### Ga3AlN4 (Cm): finding the biaxial strain in the (100) plane that gives the wanted mean nearest-neighbour distance

We want the mean nearest-neighbour distance of Ga3AlN4 (Cm) to be 1.9239 Å, give or take 0.0010 Å. The setting we change is the biaxial strain in the (100) plane. Each run is an LDA calculation in CP2K 2026.2. Pick from 0, +1, +2 and +3 %. Those are the only settings we can run.

At 0 %, the first run gives 1.9068 Å. With the value too low, we look to what we know: stretching a crystal usually moves its atoms apart. This points to +1 %, which gives 1.9164 Å. The linear estimate from the last two runs is about +1.8 %. The nearest setting is +2 %. There we get 1.9241 Å. That falls within the tolerance. We are done after three runs.

For reference, the table collects every run described so far. They appear in the order they were made.

| strain (%) | mean nearest-neighbour distance (Å) |
|---|---|
| 0 | 1.9068 |
| 1 | 1.9164 |
| 2 | 1.9241 |